Target: a density of 4.757 g/cm³ for Cu2BrCl (P3m1), within 0.006 g/cm³. The setting varied is biaxial strain in the (0001) plane, and the density is calculated with PET-MAD-S 1.6 using UPET 0.3.1. Runs are available only at -0.8, 0, +0.8 and +1.6 %.

Run 1 was made at −0.8 % and gave 4.876 g/cm³. The value so far is too high. Since stretching a crystal usually lowers its density, the next run moves to 0 %, which gives 4.837 g/cm³. Drawing a straight line through the last two results puts the target near +1.64 %. At +1.6 %, the nearest setting available, the result is 4.759 g/cm³. That is within tolerance of the target, so the search stops here.

All runs described above are listed below in the order they were made.

```
strain (%)  density (g/cm³)
−0.8                  4.876
0                     4.837
1.6                   4.759
```